## Finding the thickness of a film with (110) faces that gives Li2S (antifluorite) the wanted electron affinity

For Li2S (antifluorite), the electron affinity should come to 1.66 eV, within 0.01 eV, and the task is to find the thickness of a film with (110) faces that does this. Calculations are made with vdW-DF in SIESTA 5.4.2. Before these calculations, all structures were relaxed with PBEsol. The setup allows runs at 4, 8, 12 and 16 Å, with no settings in between or beyond these.

At 16 Å the result is 1.71 eV.

The starting point was the extreme setting, and the value it produced was too high. Because no setting lies further out, the remaining candidates are all on one side. Running 8 Å gives 1.61 eV.

The results at 8 Å and 16 Å bracket the target. A run at 12 Å, between the two, gives 1.66 eV.

The result is within the tolerance, so no further runs are needed. The search took three runs in total.